## Finding the biaxial strain in the (010) plane that gives TaSn3Se8 (P2/m) its target density

The question for TaSn3Se8 (P2/m) is at which biaxial strain in the (010) plane its density reaches 6.38 g/cm³, within 0.01 g/cm³. We answer it with r2SCAN+D3(BJ) calculations in VASP. The choice is restricted to the settings we can actually run, which are -1, -0.5, 0, +0.5 and +1 %.

At −0.5 %, the first result is 6.32 g/cm³.

So far the result is too low. We know that stretching a crystal usually lowers its density, so that points to −1 % as the next setting. It gives 6.37 g/cm³. That result is within the tolerance, which wraps up the search after two runs.